Among 14 crystals of four elements, a crystal with a minimum direct gap of 1.69 eV (tolerance 0.20 eV) is sought. Each candidate is calculated separately with GLLB-SC in GPAW. Structural relaxation was performed separately, with r2SCAN.

The mean atomic mass of each candidate is already known and is listed below.

| candidate | structure | mean atomic mass (u) |
|---|---|---|
| BaMgBr2F2 | Cm | 60 |
| Cs2SnI3Br3 | R3m | 112 |
| Al2GaInN4 | Cm | 37 |
| TiPbSO2 | P4/mmm | 64 |
| MgCdHg2Se4 | Pmm2 | 107 |
| ZrBN2Cl | I-4m2 | 33 |
| ZrIn2PbO6 | R32 | 62 |
| Sr2HfTiO6 | Amm2 | 50 |
| HfTiSi2O8 | Pmmm | 34 |
| Mg2Cd4Se3S3 | P3m1 | 69 |
| ZnCd2HgTe4 | Pm | 125 |
| HgPbSeS | Pmm2 | 130 |
| Ba2HfTiO6 | P4mm | 60 |
| AlGaInN3 | P2_1 | 42 |

For crystals of four elements, earlier results indicate that mean atomic mass and minimum direct gap mostly move in opposite directions: a higher mean atomic mass goes with a smaller minimum direct gap. This relation is used to select candidates.

Candidate 1: Sr2HfTiO6. Calculated minimum direct gap: 5.20 eV. To lower the result, Cs2SnI3Br3 is chosen, whose mean atomic mass is higher (112 u). Its value is 1.60 eV. With 1.60 eV, Cs2SnI3Br3 fulfils the condition, and the search ends after two runs.